Out of 8 films that contain ruthenium, which one has a density of states near the Fermi level of 0.439 states/eV per atom (within 0.020 states/eV per atom)? To find out, we calculated the density of states near the Fermi level for the candidates one after the other, using r2SCAN in the unnamed plane-wave code.

Earlier calculations give us the mean nearest-neighbour distance of each candidate, listed in the following table.

| candidate | crystal structure | film | mean nearest-neighbour distance (Å) |
|---|---|---|---|
| RuSn2(100) | I4/mcm | 9.5 Å | 2.67 |
| RuO3(11-20) | P6_322 | 11.8 Å | 1.82 |
| Ta2Nb6Ru(101) | – | 9 Å, Ta at the surface | 2.66 |
| NiRu2Si6(100) | Immm | 7.7 Å | 2.32 |
| Zr3PtRuW2Si2(010) | – | 12 Å, Pt at the surface | 2.59 |
| TiAl5Ru6(010) | Cmmm | 6.3 Å | 2.57 |
| RuO2(001) | rutile | 20.1 Å | 1.91 |
| LuRu2Si2(100) | I4/mmm | 4.2 Å | 2.46 |

Earlier results for films that contain ruthenium show that those with a larger mean nearest-neighbour distance mostly have a higher density of states near the Fermi level. We used this to guide which candidate to try.

For LuRu2Si2(100), our first candidate, we get a density of states near the Fermi level of 0.951 states/eV per atom. This is too high, so next we tried a crystal with a smaller mean nearest-neighbour distance: RuO2(001), whose mean nearest-neighbour distance is 1.91 Å. It gives 0.449 states/eV per atom. That is close enough, so this is the one.